Picking a crystal by elastic constant C33 among crystals of four elements

Among 15 crystals of four elements, I looked for one with an elastic constant C33 of 464.1 GPa, give or take 20.0 GPa. Each candidate was calculated separately with PET-OMAD-S in UPET.

Earlier calculations give the following volume per atom for the candidates:

| candidate | volume per atom (Å³) |
|---|---|
| KLaSn2Se6 (P4/mmm) | 29.1 |
| CuAg3Au2Sn6 (R-3) | 21.9 |
| Li2PbAsP (P4mm) | 21.0 |
| In6Sb2AsP3 (P3m1) | 28.8 |
| YAl2Ga3N6 (P3m1) | 12.0 |
| MgZn3HgS5 (R3m) | 21.0 |
| Zr3Hf3RuN7 (I4mm) | 11.4 |
| ZnTl2GeSe4 (I-42m) | 25.2 |
| Al2Ga2InAs5 (I-4m2) | 23.8 |
| In3SbAsP (P3m1) | 29.2 |
| Hf2TaC2N (P-3m1) | 11.5 |
| MgHg2SeS2 (P3m1) | 25.5 |
| TiWMo2Si8 (I-4m2) | 13.4 |
| ZnCu2GeS4 (I-42m) | 18.2 |
| Cd2HgTe2Se (P3m1) | 32.3 |

Looking at earlier results for crystals of four elements, those with a larger volume per atom tend to have a lower elastic constant C33. I used that to pick candidates.

1. I started with MgZn3HgS5, which gives 121.5 GPa.
2. That's too low, so next is a crystal with a smaller volume per atom: Zr3Hf3RuN7, at 11.4 Å³. It gives 520.9 GPa.
3. Drawing a straight line through the previous two points, the target should be near a volume per atom of 12.8 Å³. The nearest remaining candidate is TiWMo2Si8, at 13.4 Å³, which gives 404.5 GPa.
4. A straight line through the last two results puts the target at a volume per atom of about 12.4 Å³. Of the candidates left, YAl2Ga3N6 is closest (12.0 Å³), and it gives 324.2 GPa.
5. YAl2Ga3N6 went in the opposite direction to what the volume per atom suggested, so the volume per atom is only a rough guide. Since the result is below the target, I picked a crystal with a smaller volume per atom, Hf2TaC2N with 11.5 Å³, and got 451.4 GPa.

This one meets the target of 464.1 GPa, so the search ends here after five runs.